The aim here is to find the biaxial strain in the (001) plane at which the mean nearest-neighbour distance of TiTaSiGe (Pmmm) reaches 2.595 Å within 0.001 Å, using PET-OMat-S calculations in UPET 0.3.1. Runs are available at -2, -1, 0, +1 and +2 % and at no other settings, which means the setting in question can only be one of these.

The search begins at 0 %, where the result is 2.605 Å. As the result is too high and the direction of change is not yet known, the next run is placed at -2 %, which yields 2.609 Å. The last step went the wrong way, so the next run is placed on the other side, at +1 %, and gives 2.600 Å. A linear estimate from the last two results places the target near +2.7 %. The closest setting available is +2 %, where the value is 2.595 Å. Since the value is within the tolerance, the search ends at this run, having used four runs in total.